The question here is at which biaxial strain in the (0001) plane the minimum direct gap of GaIn2N3 (P-3m1) reaches 0.60 eV, within 0.02 eV, and we answer it with PBEsol calculations in Quantum ESPRESSO. The settings open to us are -2, -1, 0, +1 and +2 %, and no runs are possible in between.

The first run, at 0 %, gives 0.68 eV. Since the value is too high and one point alone gives no direction, we try -1 % next, which yields 0.75 eV. The linear estimate from the last two runs is about +1.1 %. The closest setting we can use is +1 %, which yields 0.60 eV. This meets the tolerance, and the search is finished.